## The biaxial strain in the (10-10) plane required for a set mean nearest-neighbour distance in SiO2 (P6_222)

For SiO2 (P6_222), the mean nearest-neighbour distance depends on the biaxial strain in the (10-10) plane. Using non-SCC DFTB in DFTB+ 25.1, we search for the biaxial strain in the (10-10) plane that gives 1.5932 Å, within 0.0006 Å. Consider only -1.2, 0, +1.2 and +2.4 %, since runs at any other setting are not possible here.

At 0 %, the calculation yields 1.5891 Å. With the value too low, the next setting is chosen on the side indicated by the fact that stretching a crystal usually moves its atoms apart. This is +1.2 %, and the result is 1.5931 Å. Since this agrees with the target 1.5932 Å within the tolerance, the search stops here.